This section finds the biaxial strain in the (0001) plane at which GaAsO4 (P3_121) has an in-plane stress of 0.5 GPa, within 0.1 GPa. The runs use PBE in VASP. The available runs are limited to -2, -1, +1 and +2 %.

The search starts at -2 %. This gives -1.2 GPa. The next run uses -1 % and gives -0.6 GPa. This choice follows from the last result, which was too low, and from the fact that more stretching needs more tensile stress. A straight line through the last two runs reaches the target at about +0.8 %. The nearest setting available is +1 %. It gives 0.6 GPa. The result is close enough to the target. The search took three runs.

The table below lists all runs in the order in which they were made.

| strain (%) | in-plane stress (GPa) |
|---|---|
| -2 | -1.2 |
| -1 | -0.6 |
| 1 | 0.6 |